At which pressure does the lattice parameter a of InGeBiTe4 (I-4m2) reach 5.944 Å, within 0.010 Å? Calculations with MACE-MPA-0 in MACE 0.3.16 answer this. Runs are available only at 0, 2, 4, 6 and 8 GPa.

The search starts at 2 GPa, which gives 6.101 Å.
So far the value was too high. The next setting, 6 GPa, lies on the side indicated by the fact that pressure usually shortens the lattice parameters. Its result was 5.966 Å.
The direction was correct, the step too short. A run at 8 GPa gives 5.912 Å.
No available setting meets the target of 5.944 Å. The results for the neighbouring settings 6 GPa and 8 GPa bracket it, but both lie outside the tolerance. 6 GPa comes closest, at 5.966 Å. A straight line between the two results crosses the target near 6.8 GPa.